Calculations with PET-OMat-S, carried out in UPET, are used to find the biaxial strain in the (010) plane that brings the volume per atom of Sr2HfTiO6 (Pmm2) to 13.407 Å³, within 0.040 Å³. Calculations are available only at the following settings: -1.5, 0, +1.5 and +3 %.

The search begins at −1.5 %, with a result of 13.107 Å³. Given that stretching a crystal usually gives it more volume, and that the present result is too low, the search continues with 0 %. The value there is 13.386 Å³. That result meets the target of 13.407 Å³ within the tolerance, so no further runs are needed.